Setting the density of WO3 (Pbca) by varying the strain along [001] under uniaxial stress

Sought: the strain along [001] under uniaxial stress that brings the density of WO3 (Pbca) to 6.739 g/cm³, within 0.005 g/cm³. Each run uses PBE in VASP 6.6.1. Runs are restricted to -1, 0, +1 and +2 %, and the search is confined to these settings.

The first run, at 0 %, gives 6.724 g/cm³. It is known that stretching a crystal usually lowers its density. Because the current value is too low, the next run used -1 % and obtained 6.747 g/cm³. No available setting meets the tolerance. The target of 6.739 g/cm³ falls between the results of the adjacent settings -1 % and 0 %, with -1 % the closer at 6.747 g/cm³. By linear interpolation the target would be reached at about -0.7 %.